Among 9 sheets that contain vanadium, I look for a work function of 5.45 eV within 0.03 eV. Each candidate is calculated in turn with PBE in SIESTA 5.4.2.

I start from the mean nearest-neighbour distance values of the candidates, known from earlier calculations and collected in the following table.

| candidate | mean nearest-neighbour distance (Å) |
|---|---|
| HfVS4 | 2.443 |
| VSnSe3S | 2.498 |
| VCl3 | 2.390 |
| HfVTe4 | 2.811 |
| HfVSe2S2 | 2.487 |
| VTe2 | 2.747 |
| VPtSe2S2 | 2.455 |
| VAlSe4 | 2.526 |
| HfVSe4 | 2.598 |

Among sheets that contain vanadium, a larger mean nearest-neighbour distance has mostly gone with a smaller work function in earlier results, and I rely on this to choose among the candidates.

VTe2 is calculated first and gives 4.81 eV. The result falls short of the target. I therefore choose HfVSe2S2, whose mean nearest-neighbour distance is smaller at 2.487 Å, and obtain 5.61 eV. Following a straight line through the last two results, the target should lie near a mean nearest-neighbour distance of 2.539 Å. The closest remaining candidate, VAlSe4 at 2.526 Å, gives 5.48 eV. I therefore take this crystal as the one I was looking for, since its result meets the target within the tolerance. In total I made three runs.